**Locating a given longitudinal speed of sound among crystals of four elements**

Among 12 crystals of four elements, a crystal with a longitudinal speed of sound of 5.6 km/s, to within 0.1 km/s, was sought. Candidates were calculated one after another with SevenNet-l3i5+D3(BJ), using SevenNet 0.13.0. Previously calculated values of the mean nearest-neighbour distance for the candidates were as follows.

| candidate | structure | mean nearest-neighbour distance (Å) |
|---|---|---|
| AlGa2InO6 | P-3m1 | 1.9699 |
| Ca4BiAsO | Cmcm | 2.6267 |
| Na2HfZnO4 | C2/m | 2.1725 |
| Hf2SiSnO8 | I-4m2 | 1.8489 |
| GaIn5Sb3As3 | Cm | 2.6414 |
| ScAlCu2O4 | P-3m1 | 1.8892 |
| Y2ScInO6 | R3 | 2.1330 |
| Zn2GePbP4 | I-4 | 2.3781 |
| LaAlCu2O4 | C2/m | 1.9034 |
| BaSr3Sn4O8 | P1 | 2.2208 |
| Cd4SiSnO8 | P2/m | 2.0495 |
| ScBe2N2Cl | P-6m2 | 1.9132 |

Earlier work on crystals of four elements had shown a general tendency for a larger mean nearest-neighbour distance to accompany a lower longitudinal speed of sound, and the search followed this tendency.

Na2HfZnO4 was calculated first, and its longitudinal speed of sound was found to be 5.4 km/s.

The value lay below the target, so the search moved to a smaller mean nearest-neighbour distance. For Cd4SiSnO8, with 2.0495 Å, the calculation gave 5.6 km/s.

With this result the search was complete, as the crystal met the target.